Searching crystals of space group P-43m for a chosen effective electron mass

Our task is to find a crystal. It should have an effective electron mass of 0.375 mₑ, within 0.020 mₑ. The candidates are 11 crystals of space group P-43m, and we calculate them one by one with PBE in VASP 6.6.1. Before we start, let us look at what is known. Earlier calculations provide the minimum direct gap of each candidate. The table lists them.

```
candidate    minimum direct gap (eV)
MgCd3O4                          0.5
GaIn3P4                          0.6
Ga3BAs4                          0.6
GaAl3As4                         1.2
Zr4Co4BiSb3                      1.2
Na3LiCl4                         5.0
Al3InAs4                         1.1
Na3LiI4                          3.8
Na3SrYSe4                        2.6
Na3LiBr4                         4.3
NbTl6AsSe8                       1.2
```

Earlier work on crystals of space group P-43m gives us a hint. If the minimum direct gap is larger, the effective electron mass is mostly larger as well. We follow this hint when choosing.

1. Let us begin with GaIn3P4. Its effective electron mass is 0.050 mₑ.
2. This result is too low. So we pick a crystal with a larger minimum direct gap. We choose GaAl3As4, whose minimum direct gap is 1.2 eV. It gives 0.142 mₑ.
3. A straight line through the last two results puts the target at a minimum direct gap of about 2.7 eV. Of the remaining candidates, Na3SrYSe4 comes nearest (2.6 eV), and it gives 0.352 mₑ.
4. The target is higher than this. We move to a crystal with a larger minimum direct gap. That is Na3LiI4, at 3.8 eV. The result is 0.360 mₑ.

So this crystal matches the target of 0.375 mₑ. We can stop the search now.